This page records a search for the pressure at which the mean nearest-neighbour distance of Ru4SiGe (P-6m2) comes to 2.4735 Å, with a tolerance of 0.0009 Å. All runs use PBEsol in VASP 6.6.1. The runs are restricted to 0, 2, 4 and 6 GPa. No other settings can be used.

Starting at 0 GPa, the result is 2.4795 Å. The value so far is too high. Since pressure usually brings the atoms closer together, the next run moves to 2 GPa, which gives 2.4732 Å. The result lies within the tolerance, which ends the search after two runs.